**Finding the pressure at which Ni (fcc) attains a chosen lattice parameter a**

Using ADP in LAMMPS 22 Jul 2025, I searched for the pressure at which the calculated lattice parameter a of Ni (fcc) equals 3.45 Å to within 0.01 Å. Calculations can be carried out only at the following settings: 0, 3, 6 and 12 GPa.

I began at 0 GPa and obtained 3.52 Å. The value obtained so far was too high. Since pressure usually shortens the lattice parameters, I chose 3 GPa as the next setting, which gave 3.50 Å. A straight line through the last two runs reaches the target at about 10.5 GPa. The nearest available setting is 12 GPa, which gave 3.45 Å. This is close enough to 3.45 Å to fall within the tolerance, so no further runs were needed.

Below, each of the runs described above appears in the order in which I performed it.

```
pressure (GPa),a (Å)
0,3.52
3,3.50
12,3.45
```